### Screening crystals of four elements for a target band gap

Among 12 crystals of four elements, we look for a band gap of 3.1 eV. Anything within 0.2 eV will do. The band gap comes from r2SCAN calculations in GPAW 26.7.0, done for one candidate after another. The structures used here were not relaxed with the same method. They had been relaxed with PBE first. We already know the mean atomic mass for every candidate. Here it is:

| candidate | mean atomic mass (u) |
|---|---|
| LuGa2InO6 (Cm) | 52.5 |
| Nb2AsPO10 (P-4m2) | 32.3 |
| YScGa4N6 (Cm) | 41.4 |
| Ba2ZrSnO6 (Fm-3m) | 58.1 |
| CoNiRuSi6 (P3m1) | 43.0 |
| MgZn2CdO4 (P3m1) | 41.4 |
| Sr2TaAlO6 (Fm-3m) | 47.9 |
| GaInBi2O6 (P-6m2) | 69.8 |
| CaSnB2O6 (R-3) | 27.6 |
| GaIn2As2N (P3m1) | 77.2 |
| TaCrAlC (P6_3mc) | 68.0 |
| GaIn2Sb2P (P3m1) | 95.6 |

Among crystals of four elements, a higher mean atomic mass mostly goes with a smaller band gap. This guides our choice. Candidate one is GaIn2As2N, with a result of 0.0 eV. With the result below the target, the search moved to YScGa4N6, whose mean atomic mass is lower at 41.4 u, and obtained 3.0 eV. This crystal meets the target, 3.1 eV, and we stop after two runs.